# Choosing the pressure for a target lattice parameter a in LiAlO2 (R-3m)

Our goal here: a lattice parameter a of 2.7708 Å for LiAlO2 (R-3m), within 0.0010 Å, by choosing the right pressure. All runs are done with rSCAN in VASP. You can pick from 0, 1.5, 3 and 4.5 GPa, and no other settings are possible for the runs.

We start at 0 GPa and get 2.7907 Å.

It helps to remember that pressure usually shortens the lattice parameters. Our value is too high, so 3 GPa is the next setting on the right side, and it gives 2.7771 Å.

Fitting a straight line to the last two points gives about 4.4 GPa. The closest setting we can use is 4.5 GPa, with a result of 2.7707 Å.

This value is close enough to the target, and we stop after three runs.